In this example, runs with PBEsol in SIESTA are made at different settings of pressure until the lattice parameter c of TaSiSnC (Pmm2) lies within 0.0060 Å of 7.2774 Å. The admissible settings are 0, 5, 10 and 20 GPa, and no values between them are computed.

At 5 GPa, the starting point, the result is 7.3029 Å.
So far the value is too high. It is known that pressure usually shortens the lattice parameters. The search therefore moves to 20 GPa, with the result 7.2173 Å.
A straight line through the last two runs reaches the target at about 9.5 GPa. The nearest available setting is 10 GPa, which gives 7.2756 Å.
The result lies within the tolerance of the target value, and the search stops after three runs.